### Share of Y replaced by Al required for a target mean nearest-neighbour distance of Y3InN4 (Pmmm)

Calculations with revPBE in SIESTA 5.4.2 determine the share of Y replaced by Al at which the mean nearest-neighbour distance of Y3InN4 (Pmmm) comes to 2.4442 Å, within 0.0200 Å. The accessible settings are limited to 0, 33.3, 66.7 and 100 %.

At 100 %, the first result is 2.0724 Å. The first run sat at one end of the settings and fell short of the target. Only one side is left to search, so 33.3 % comes next, with 2.2753 Å.

The last step fell short in the right direction, so 0 %, further on, comes next: 2.4324 Å. The target 2.4442 Å is met within the tolerance, which ends the search after three runs.

Below, the same runs appear in the order in which they were carried out.

\begin{tabular}{lr}
\hline
share replaced (\%) & mean nearest-neighbour distance (Å) \\
\hline
100 & 2.0724 \\
33.3 & 2.2753 \\
0 & 2.4324 \\
\hline
\end{tabular}